The question was what biaxial strain in the (111) plane brings the mean nearest-neighbour distance of SiC (zinc blende) to 1.8859 Å, give or take 0.0008 Å. I searched for the answer with PBEsol in Quantum ESPRESSO. The settings available to me are -2, -1, 0, +1 and +2 %, and nothing in between.

The first calculation was at +1 %. It came out at 1.8882 Å. The value so far was too high. Since stretching a crystal usually moves its atoms apart, I knew which side to go to, and the next run at -1 % gave 1.8722 Å. Since the runs at -1 % and +1 % bracket the target, I went to 0 % in between and got 1.8862 Å. That falls within the tolerance, so I did not need further runs. It took three runs in all.

The table below collects the runs described above, in the order in which I made them.

```
strain (%),mean nearest-neighbour distance (Å)
1,1.8882
-1,1.8722
0,1.8862
```